The task is to find which of 9 crystals that contain iron reaches an elastic constant C11 of 484.5 GPa ±9.0 GPa. Candidates are run one by one with HSE06 in the unnamed plane-wave code.

Here are the candidates with their formation energy, taken from earlier calculations:

| candidate | structure | formation energy (eV/atom) |
|---|---|---|
| V2FeMo | Heusler | 0.14 |
| FeCo2Pb | Heusler | 0.10 |
| SrYFe2O5 | P4/mmm | -2.46 |
| FeSn | CsCl type | 0.93 |
| V2CrFe | Heusler | 0.28 |
| CaYFe2O5 | P4/mmm | -2.40 |
| Fe2PtSi | F-43m | -0.41 |
| V2FeW | Heusler | 0.22 |
| FeCo2Ge | Heusler | -0.37 |

The choice uses a trend from earlier results for crystals that contain iron: where the formation energy is higher, the elastic constant C11 is mostly higher too. First candidate V2CrFe, result 550.4 GPa. Too high. A lower formation energy should help, so FeCo2Ge (-0.37 eV/atom) comes next and yields 292.4 GPa. Linear estimate: the target sits at a formation energy near 0.11 eV/atom. Of the remaining candidates, FeCo2Pb (0.10 eV/atom) is closest, giving 160.8 GPa. FeCo2Pb breaks the rule of thumb and moves away from the target. The formation energy isn't everything. As the value fell short of the target, V2FeW, whose formation energy is higher at 0.22 eV/atom, was calculated next and gave 485.4 GPa. That is the one, so no further candidates need to be checked.